Which crystal has a Fermi velocity of 8.053 ×10⁵ m/s, within 0.200 ×10⁵ m/s? There are 8 crystals that contain platinum to choose from. We calculate the Fermi velocity for one at a time, with PBE in GPAW 26.7.0. From earlier calculations, each candidate has a known volume per atom. The table gives them.

| candidate | volume per atom (Å³) |
|---|---|
| PtRe (Pmma) | 15.1 |
| HgPtO2 (R-3m) | 15.5 |
| NiCu2Pt (Pmm2) | 12.8 |
| CoPt (R-3m) | 13.6 |
| CoNiPdPt (P4mm) | 13.4 |
| HgPt (P4/mmm) | 18.1 |
| CrFeNiPt (P4mm) | 12.6 |
| MnPtSb (half-Heusler) | 20.1 |

What do earlier results tell us? For crystals that contain platinum, the Fermi velocity is mostly higher when the volume per atom is larger. We pick candidates with this in mind. We start with NiCu2Pt. The result is 2.718 ×10⁵ m/s. The result lies below the target. So we turn to HgPt, which has a larger volume per atom of 18.1 Å³. Its value is 10.661 ×10⁵ m/s. The last two results define a straight line. On it, the target falls at a volume per atom of about 16.4 Å³. HgPtO2 comes closest, with 15.5 Å³, and gives 3.585 ×10⁵ m/s. After three runs, the search ends without a match for 8.053 ×10⁵ m/s. The volume per atom we need lies between 15.5 Å³ and 18.1 Å³. This follows from the results and the rule that guided the search. No untried candidate lies in that window. The closest value we found was 10.661 ×10⁵ m/s, for HgPt.